This search covers 10 films with (100) faces. The target is a net spin moment per atom of 1.28 μB, within 0.05 μB, and each candidate gets its own r2SCAN+rVV10 run in the unnamed code. The relaxed structures come from PBEsol. Here is the density of states near the Fermi level of each candidate, taken from earlier calculations.

| candidate | crystal structure | film | DOS within 0.2 eV of the Fermi level (states/eV per atom) |
|---|---|---|---|
| FeMoSi2(100) | P2_1 | 9.3 Å | 0.56 |
| CaCo2P2(100) | I4/mmm | 7.6 Å | 0.48 |
| Co4Pd3(100) | – | 10 Å, Pd at the surface | 0.82 |
| LaFeSi(100) | P4/nmm | 6.1 Å | 0.53 |
| VO2(100) | P4_2/mnm | 4.5 Å | 0.33 |
| TiNbO4(100) | I-4m2 | 5.9 Å | 0.25 |
| Co4Pd2Pt(100) | – | 10 Å, Pt at the surface | 0.83 |
| CoNiRu(100) | P2_1/m | 8.7 Å | 1.12 |
| ThFe2SiC(100) | Cmcm | 5.8 Å | 0.75 |
| MgMnGe(100) | P4/nmm | 9.6 Å | 0.49 |

Earlier results for films with (100) faces show that a higher density of states near the Fermi level mostly goes with a larger net spin moment per atom. This guides the choice. We calculate MgMnGe(100) first and get 1.06 μB. This is too low, so we pick a crystal with a higher density of states near the Fermi level: FeMoSi2(100), at 0.56 states/eV per atom. It gives 0.52 μB. Against the rule of thumb, FeMoSi2(100) moves away from the target. The density of states near the Fermi level is not all that matters. Since the result is too low, the next candidate has a higher density of states near the Fermi level: Co4Pd2Pt(100), at 0.83 states/eV per atom, giving 1.27 μB. That matches 1.28 μB. The search ends after three runs.